**Crystals that contain magnesium screened by mean nearest-neighbour distance**

This search looks among 11 crystals that contain magnesium for a mean nearest-neighbour distance of 2.83 Å within 0.03 Å. Candidates are taken one by one, and each is calculated with SevenNet-l3i5 in SevenNet 0.13.0.

The table gives the known mean atomic mass of every candidate.

| candidate | mean atomic mass (u) |
|---|---|
| MgGeO2 (Cmc2_1) | 32 |
| Sr3MgNb2O9 (P-3m1) | 41 |
| MgCdSe2 (P3m1) | 74 |
| Li2MgNb2O7 (I4/mmm) | 28 |
| MgCdTe2 (I-42d) | 98 |
| Ca2Mg2OF6 (Pmmn) | 24 |
| MgNb2O6 (P-42_1m) | 34 |
| Mg4N (Pm-3m) | 22 |
| La2MgWO6 (R-3) | 58 |
| MgCO3 (Pnma) | 17 |
| Mg4Ga2O7 (P6_3/mmc) | 27 |

We can use a trend from earlier results for crystals that contain magnesium: those with a higher mean atomic mass mostly show a larger mean nearest-neighbour distance. The search begins with MgCO3, for which the mean nearest-neighbour distance is 1.46 Å. The result lies below the target, so we pick MgCdSe2, whose mean atomic mass of 74 u is higher. Its result is 2.63 Å. The result is too low. Going to a higher mean atomic mass leads us to MgCdTe2 (mean atomic mass 98 u), with a result of 2.83 Å. That is within the tolerance, so the search ends with this crystal.